For GaInCu2S4 (I-42m), I searched for the pressure that gives a volume per atom of 18.62 Å³ within 0.06 Å³, using calculations with r2SCAN in VASP 6.6.1. The settings available to me were 0, 1.5, 3, 4.5 and 6 GPa, and no others.

The first calculation was at 0 GPa, and the result was 19.83 Å³. Because pressure lowers the volume per atom, and my value was too high, I tried 1.5 GPa next and obtained 19.48 Å³.

A linear estimate from the last two runs put the target at about 5.2 GPa. I could not use that value exactly, so I ran 4.5 GPa instead and obtained 18.86 Å³. A straight line through the last two runs reaches the target at about 5.7 GPa. The nearest setting I could use was 6 GPa, and it gave 18.60 Å³. Because this result is within the tolerance of the target, I did not need any further runs.